The question is which biaxial strain in the (001) plane brings the band gap of BiF3 (Pnma) to 5.00 eV, within 0.01 eV. Calculations with PW91 in SIESTA answer it. Structures: relaxed with PBEsol prior to these calculations. The available settings are limited to -1, 0, +1 and +2 %.

Run 1 at 0 % yields 5.05 eV. The value is too high, and one run does not show the direction. A second run at +2 % gives 5.10 eV.

The last change took the value away from the target. At -1 %, on the other side, the result is 5.00 eV. This meets the target. Result: -1 %, 5.00 eV, after three runs.